The goal was to identify which of 13 crystals of space group Fm-3m has an electronic permittivity of 5.168 to within 0.070. For this purpose, the electronic permittivity was calculated with PBEsol in VASP, one candidate after another. The following table gives, for each candidate, the minimum direct gap known from earlier calculations.

```
candidate   minimum direct gap (eV)
Ba2NbInO6                      3.68
Ba2ZrGeO6                      3.95
Sr2NbInO6                      3.74
Cs2AgAsCl6                     2.24
Cs2SeBr6                       2.05
Cs2TeI6                        1.53
Ba2ZrPbO6                      2.39
Sr2ZrHfO6                      3.46
SrCaTi2O6                      1.83
RbLiTa2O6                      2.13
Ca2ZrHfO6                      3.44
CaWPb2O6                       2.32
Sr2VGaO6                       1.53
```

Earlier results for crystals of space group Fm-3m link a larger minimum direct gap to a lower electronic permittivity in most cases, and this tendency served as a guide in choosing among them.

We began with Ba2NbInO6, for which the calculation yields 4.926. As the value lies below the target, the search continued with Ca2ZrHfO6, which has a smaller minimum direct gap of 3.44 eV and gives 4.581. Contrary to the rule of thumb, the result for Ca2ZrHfO6 moved away from the target, indicating that the minimum direct gap is not the sole factor, and the search continued with the remaining candidates. As the value lies below the target, the search continued with CaWPb2O6, which has a smaller minimum direct gap of 2.32 eV and gives 6.835. This is above the target, so we turned to a crystal with a larger minimum direct gap, namely Ba2ZrPbO6 (2.39 eV), which gives 5.192. This candidate is accordingly the crystal in question, which brought the search to an end.